PET-MAD-S 1.6 calculations with UPET 0.3.1 locate the pressure giving ZrHfTi2Si8 (Cm) a mean nearest-neighbour distance of 2.485 Å (tolerance 0.002 Å). The accessible settings are restricted to 0, 2, 4, 6 and 8 GPa.

The first run, at 4 GPa, gives 2.502 Å. The result so far is too high. Given that pressure usually brings the atoms closer together, 8 GPa is run next and yields 2.485 Å. This is within tolerance of the target, and no further runs are needed.